Tuning of the minimum direct gap of ZnCdTe2 (R3m) by pressure

Sought is the pressure at which ZnCdTe2 (R3m) has a minimum direct gap of 1.83 eV, within 0.01 eV. Calculations with mBJ in VASP are used. All structures had been relaxed with PBE before the values were calculated. Only 0, 0.5, 1 and 2 GPa are supported as settings for new runs.

The first run, at 0 GPa, gives 1.77 eV.

The opening run at the outermost setting gave too low a value. The search was accordingly continued on the only side left, with 0.5 GPa, for which 1.80 eV was obtained.

A linear estimate from the last two runs puts the target near 1.00 GPa. At 1 GPa, the closest setting available, 1.84 eV is obtained.

Since the target is reached within the tolerance, the search is complete.